**Locating a prescribed formation energy among crystals of space group C2/m**

The aim of this search is to find which of 8 crystals of space group C2/m has a formation energy of -0.123 eV/atom, within 0.030 eV/atom. The formation energy is calculated for one candidate at a time with PET-OMAD-S in UPET. The table below records the volume per atom of the candidates, taken from earlier calculations.

| candidate | volume per atom (Å³) |
|---|---|
| Pb8TeSe7 | 29.0 |
| YInN2 | 13.5 |
| Nb2CN | 10.8 |
| Ru3Sb4 | 19.5 |
| Zr4CuAg | 19.7 |
| Sc3In2N5 | 11.7 |
| ZrHf | 22.1 |
| TaAl6W | 15.2 |

Within crystals of space group C2/m, earlier results suggest that the formation energy is mostly higher where the volume per atom is larger. The candidates are chosen with this in mind.

The first candidate is YInN2, whose formation energy comes out as -0.847 eV/atom. The result lies below the target. Accordingly, ZrHf was selected, whose volume per atom of 22.1 Å³ is larger. Its calculation yielded -0.001 eV/atom. A straight line through the last two results places the target at a volume per atom of about 20.9 Å³. Of the remaining candidates, Zr4CuAg comes nearest, at 19.7 Å³, and it gave -0.115 eV/atom. As this agrees with the target of -0.123 eV/atom, the crystal in question is the one sought, found after three runs.